Selection of a crystal from crystals of space group C2/m that contain palladium by its density

The question is which of 14 crystals of space group C2/m that contain palladium has a density of 9.59 g/cm³, within 0.05 g/cm³. The density is calculated for one candidate at a time with MEAM in LAMMPS. For each candidate, the mean atomic mass is already available:

| candidate | mean atomic mass (u) |
|---|---|
| Ni3Pd2 | 78 |
| Ni5Pd2 | 72 |
| Co4Pd3 | 79 |
| Co3Pd2 | 78 |
| CoPd | 83 |
| Ni5Pd | 67 |
| Co5Pd3 | 77 |
| Ni3Pd | 71 |
| Cu5Pd | 71 |
| Co3Pd | 71 |
| Ni4Pd | 68 |
| Co6Pd | 66 |
| NiPd | 83 |
| Cu2Pd5 | 94 |

Since earlier results for crystals of space group C2/m that contain palladium show that a higher density is mostly found together with a higher mean atomic mass, the candidates were chosen accordingly.

A first calculation for Co3Pd2 yields 10.25 g/cm³.

This is too high, so a crystal with a lower mean atomic mass is taken next: Ni4Pd, with a mean atomic mass of 68 u. It gives 9.58 g/cm³.

The result lies within tolerance, so this is the crystal being searched for.